Finding a crystal with a set mean nearest-neighbour distance among crystals that contain nitrogen

The task was to find, among 17 crystals that contain nitrogen, one whose mean nearest-neighbour distance was 1.9331 Å within 0.0200 Å. Candidates were calculated one at a time with PBEsol in VASP 6.6.1. The mean atomic mass was already known for each candidate and is listed below.

```
candidate     structure  mean atomic mass (u)
ScAlInN3           I4mm                  38.1
GaH3NF3            Aem2                  18.0
HfTi3NbN5           R3m                  48.5
Hf3TiN2            Amm2                 101.9
ScAlB2N4             Pm                  18.7
Zr2Hf2C3N          R-3m                  73.7
Ga4B2As3N3           Cm                  47.3
NiN         zinc blende                  36.4
Ga2B2PN3           P3m1                  29.3
TaNb7N8            P2/m                  59.0
YAlN2              Pmmn                  36.0
Ta4Ru2N3           C2/m                 107.6
TaNb2N3           P-62m                  68.1
ScInCo6N2        P4/mmm                  54.1
Sc2Al3InN6        P-3m1                  30.8
V4N5               I4/m                  30.4
CuPb2N2          I4/mmm                 101.2
```

Among crystals that contain nitrogen, earlier results had shown that the mean nearest-neighbour distance was mostly larger where the mean atomic mass was higher. We used this to pick candidates.

The search began with TaNb2N3, at 2.1930 Å.

The value exceeded the target, so we moved to a lower mean atomic mass and took YAlN2 (36.0 u), which gave 2.1213 Å.

This was too high, so the next candidate had a lower mean atomic mass: GaH3NF3, at 18.0 u. It gave 1.4647 Å.

A straight line through the last two results put the target at a mean atomic mass of about 30.8 u. Of those left, Sc2Al3InN6 came nearest, at 30.8 u, and gave 2.1195 Å.

A linear estimate from the last two results gave a mean atomic mass of about 27.2 u. The closest remaining candidate was Ga2B2PN3 (29.3 u), which gave 1.7124 Å.

The result was below the target, so V4N5 came next, at a higher mean atomic mass of 30.4 u. It gave 1.9514 Å.

This crystal was the one sought, which ended the search.